This study searches for the strain along [001] under uniaxial stress that brings the minimum direct gap of Cd6TeSe3S2 (Pm) to 1.130 eV, to within 0.008 eV, using GLLB-SC calculations in GPAW 26.7.0. Before these calculations, all structures were relaxed with r2SCAN. Runs can be performed at -1.6, -0.8, 0, +0.8 and +1.6 %, and at no settings in between.

Starting from 0 %, the first result is 1.088 eV. The first value lies below the target, but with only one point the direction is unclear. A second run at -0.8 % gives 1.127 eV. The result lies within the tolerance, and the search is complete after two runs.